The biaxial strain in the (001) plane is varied until the band gap of K2Se (antifluorite) lies within 0.010 eV of 2.066 eV. The band gap is obtained with PBE in VASP. Only the settings 0, +1.2, +2.4 and +3.6 % are available for calculation.

At 0 %, the first run yields 2.087 eV. A value that is too high at the end of the range leaves only one direction open. This was the case for the first run. The next run used +2.4 %. The calculation gave 1.986 eV.

The results at 0 % and +2.4 % bracket the target. A run at +1.2 %, between them, gives 2.037 eV. No available setting meets the target of 2.066 eV within the tolerance. The target falls between the results for 0 % and +1.2 %, which are adjacent settings. Of these two, 0 % comes closest, with 2.087 eV. Linear interpolation places the target at about +0.5 %.